Task: find which of 12 crystals that contain gallium has a band gap of 1.808 eV within 0.100 eV, calculating the band gap with PBE+D3 in Quantum ESPRESSO for one candidate at a time. Structures: relaxed with PBEsol before these calculations.

The table gives the known mean atomic mass for every candidate.

<table>
<tr><th>candidate</th><th>structure</th><th>mean atomic mass (u)</th></tr>
<tr><td>Ga3In2As4P</td><td>R3m</td><td>76.9</td></tr>
<tr><td>Al2GaIn2N5</td><td>R3m</td><td>42.3</td></tr>
<tr><td>K2GaAgF6</td><td>Fm-3m</td><td>37.0</td></tr>
<tr><td>Ga3As2N</td><td>I-4m2</td><td>62.2</td></tr>
<tr><td>AlGa3In2As6</td><td>C222</td><td>76.3</td></tr>
<tr><td>GaAlAs2</td><td>P-4m2</td><td>61.6</td></tr>
<tr><td>LaGaO3</td><td>R-3c</td><td>51.3</td></tr>
<tr><td>Al2GaInO6</td><td>R3</td><td>33.5</td></tr>
<tr><td>AlGaIn2O6</td><td>Cm</td><td>42.2</td></tr>
<tr><td>GaAlSb2</td><td>P3m1</td><td>85.1</td></tr>
<tr><td>GaInSb2</td><td>P3m1</td><td>107.0</td></tr>
<tr><td>Ga3InAsP3</td><td>P3m1</td><td>61.5</td></tr>
</table>

Guide: for crystals that contain gallium, earlier results show a smaller band gap mostly where the mean atomic mass is higher.

The first candidate is Ga3InAsP3, with a band gap of 0.769 eV.

The result is too low. Al2GaIn2N5, with the lower mean atomic mass of 42.3 u, follows and gives 0.758 eV.

The rule of thumb fails for Al2GaIn2N5: its result is further from the target. Mean atomic mass does not settle it, so the search continues. Because the last result is too low, Al2GaInO6 was taken next, as its mean atomic mass of 33.5 u is lower, and the calculation gives 3.258 eV.

A linear estimate places the target near a mean atomic mass of 38.6 u. Of the remaining candidates, K2GaAgF6 (37.0 u) is closest and yields 2.141 eV.

To come down, the search turns to a higher mean atomic mass: AlGaIn2O6 (mean atomic mass 42.2 u) yields 1.840 eV.

So this crystal is the one sought.